At which biaxial strain in the (001) plane does the volume per atom of GeSnO4 (P2_1/c) come to 10.556 Å³, within 0.010 Å³? Calculations with rigid-ion Morse, run in LAMMPS, are used to find out. The settings open to calculation are limited to -0.5, 0, +0.5 and +1 %.

Starting at 0 %, the result is 10.619 Å³. At this stage the result is too high. It is known that stretching a crystal usually gives it more volume, so the search moved to −0.5 %, which gave 10.549 Å³. As this is within the tolerance around the target, the search ends.